Crystals of space group P4/nmm that contain titanium: looking for a chosen density of states near the Fermi level

This search covers 12 crystals of space group P4/nmm that contain titanium. The goal is a density of states near the Fermi level of 0.896 states/eV per atom within 0.030 states/eV per atom, and we calculate candidates one at a time using PBEsol in VASP 6.6.1. We already have the mean nearest-neighbour distance for all candidates from earlier calculations. Here they are:

```
candidate  mean nearest-neighbour distance (Å)
HfTiSi                                    2.67
YTiGe                                     2.79
TiSiN2                                    1.89
YTiSn                                     2.94
TiAu                                      2.70
ZrTiSi                                    2.69
TiNi                                      2.47
LiTi                                      2.76
HfTiN2                                    2.10
ScTiSi                                    2.71
TiCu                                      2.57
YTiSi                                     2.76
```

Among crystals of space group P4/nmm that contain titanium, a larger mean nearest-neighbour distance has mostly gone with a higher density of states near the Fermi level in earlier results. We use that to guide the choice. The search begins with TiAu. Its density of states near the Fermi level is 0.523 states/eV per atom. Below the target. YTiSn has a larger mean nearest-neighbour distance, 2.94 Å, and gives 1.101 states/eV per atom. Drawing a straight line through the last two points, the target should sit at a mean nearest-neighbour distance near 2.85 Å. The closest remaining candidate is YTiGe at 2.79 Å, which gives 1.066 states/eV per atom. The result is too high, so the next mean nearest-neighbour distance should be smaller. ScTiSi has 2.71 Å. It gives 0.868 states/eV per atom. With that, the crystal we were after is found, after four runs.